### Identifying a crystal with a given effective electron mass among crystals of four elements

The task is to find, among 9 crystals of four elements, a crystal whose effective electron mass is 0.18 mₑ, within 0.02 mₑ. Each candidate is calculated in turn with PBE+D3 as implemented in VASP 6.6.1. The geometries were taken from a preceding relaxation with PBE.

For each candidate, the minimum direct gap from earlier calculations is given in the table below.

| candidate | minimum direct gap (eV) |
|---|---|
| AlGaCu2S4 (I-4) | 1.1 |
| SrCaNCl (R3m) | 2.1 |
| Cd2GeSnO6 (R3) | 0.7 |
| AlGa2In2P5 (R3m) | 0.8 |
| Mg2ZnCdO4 (Amm2) | 1.5 |
| AgHgAsS3 (Cc) | 1.3 |
| AlGa3In2N6 (Pm) | 0.5 |
| Zn2GeSnO6 (R3) | 1.2 |
| Mg2GeSnO6 (R3) | 2.5 |

Among crystals of four elements, a larger minimum direct gap has mostly gone together with a larger effective electron mass in earlier results, and the choice of candidates is guided by this.

We start with AlGa2In2P5, which gives 0.09 mₑ.

Because this is too low, the search moves to Zn2GeSnO6, a crystal with a larger minimum direct gap of 1.2 eV. Its result is 0.19 mₑ.

This crystal matches the target of 0.18 mₑ within the tolerance and is the one that was looked for.